This page tracks a search: what share of Sr replaced by Ca brings the density of BaSr3Sb2O (I4mm) to 4.83 g/cm³, to within 0.03 g/cm³? The calculations use PBEsol in the unnamed code. We pick the answer from 0, 33.3, 66.7 and 100 %, because those are the only settings we can run.

At 100 %, the first calculation yields 4.46 g/cm³. We begin at the edge of the range and get a value that is too low. This leaves one direction open, so we continue with 66.7 % and obtain 4.64 g/cm³. A straight line through the last two points meets the target at roughly 32 %. At 33.3 %, the nearest setting, we get 4.81 g/cm³. The result falls within the tolerance, and we stop after three runs.